The aim is a volume per atom of 14.98 Å³ for SnO2 (Fd-3m), with a tolerance of 0.02 Å³. The required strain along [110] under uniaxial stress is located by a series of PBEsol calculations in Quantum ESPRESSO 7.5. The settings considered here are restricted to -3.6, -2.4, -1.2 and 0 %.

The first run, at −3.6 %, yields 14.68 Å³. It is known that stretching a crystal usually gives it more volume. With the current value too low, the calculation was therefore repeated at −2.4 %, which yielded 14.78 Å³. A linear estimate from the last two runs places the target near 0.0 %. The closest setting available is 0 %, and it yields 14.98 Å³. With this value, the target of 14.98 Å³ is met within the tolerance, so the search was ended after three runs.

For reference, the runs discussed above are collected in the table below in the sequence in which they were carried out.

```json
[
  {"strain (%)": -3.6, "volume per atom (Å³)": 14.68},
  {"strain (%)": -2.4, "volume per atom (Å³)": 14.78},
  {"strain (%)": 0, "volume per atom (Å³)": 14.98}
]
```